### Finding the biaxial strain in the (001) plane that sets the mean nearest-neighbour distance of Si11Sn (C222)

For Si11Sn (C222), the biaxial strain in the (001) plane is changed until the mean nearest-neighbour distance is 2.471 Å, within 0.001 Å. All runs are done with PET-MAD-S 1.6 in UPET. Only the values -1.5, -0.75, 0, +0.75 and +1.5 % can be sampled in the calculations.

A first run at 0 % yields 2.484 Å. The value is too high at this point. We moved to -1.5 %, since stretching a crystal usually moves its atoms apart. The new value is 2.471 Å. The result is within the tolerance, so the search stops. In total we made two runs.